At what biaxial strain in the (001) plane does the density of Zr3HfO8 (P-4m2) reach 7.38 g/cm³, within 0.01 g/cm³? We answer this with PBEsol calculations in VASP 6.6.1. Only a fixed set of settings can be run: -2.4, -1.6, -0.8 and 0 %.

We start at −1.6 %. The result is 7.47 g/cm³. The last value was too high. Since stretching a crystal usually lowers its density, the right move is toward −0.8 %. The result there is 7.38 g/cm³. That falls within the tolerance. We are done after two runs.